Calculations with r2SCAN in VASP were used to find at which strain along [110] under uniaxial stress the density of Ba2ScNbO6 (P4/mmm) came to 5.94 g/cm³, within 0.01 g/cm³. The calculations could be set up only at the following settings: 0, +1, +2 and +3 %.

The first run, at 0 %, gave 6.00 g/cm³. The last value was too high. The next setting, +1 %, was taken from the side indicated by the fact that stretching a crystal usually lowers its density, and the run gave 5.97 g/cm³.

A straight line through the last two runs reached the target at about +2.0 %. The nearest available setting was +2 %, which gave 5.94 g/cm³. The result matched the target of 5.94 g/cm³ within the tolerance, and no further runs were made.